Task: find the pressure at which Co2NiGe6 (P-3m1) has a change in volume per atom of -3.0 % ± 0.3 %, using LDA in GPAW 26.7.0. Runs can be done only at 3, 6, 9 and 12 GPa.

Starting point: 12 GPa, giving -6.7 %. Since the first run, at an extreme setting, came out too low, the search can only move in one direction. 9 GPa is next and yields -5.3 %. A linear estimate based on the last two runs gives about 4.1 GPa. The closest setting available is 3 GPa, with -2.0 %. A straight line through the last two results points to roughly 4.8 GPa. We take 6 GPa, the nearest setting available, and get -3.7 %. Result: no suitable setting. The target -3.0 % falls between the results of the adjacent settings 3 GPa and 6 GPa, both outside the tolerance. Best is 6 GPa, with -3.7 %, and a linear estimate gives about 4.8 GPa.